Finding the pressure that gives MgCd4O5 (Cm) a chosen volume per atom

At which pressure does the volume per atom of MgCd4O5 (Cm) reach 14.699 Å³, within 0.060 Å³? Calculations with PET-OMAD-S+D3(BJ) in UPET answer this. We are restricted to the settings 0, 2.5, 5 and 10 GPa, since these are the only ones for which calculations can be run.

The search starts at 10 GPa, where the calculation gives 13.798 Å³. It helps here to recall that pressure lowers the volume per atom. The value obtained so far is too low, so the next run uses 2.5 GPa, on the side this indicates, and yields 14.587 Å³. The last step went the right way but not far enough, so the next run is made further on, at 0 GPa. It gives 14.904 Å³. Between the results for 0 GPa and 2.5 GPa, which are neighbours among the available settings, lies the target of 14.699 Å³. Neither result falls within the tolerance, so no setting satisfies the search. The nearer is 2.5 GPa, giving 14.587 Å³, and a straight line between the two results would reach the target at about 1.6 GPa.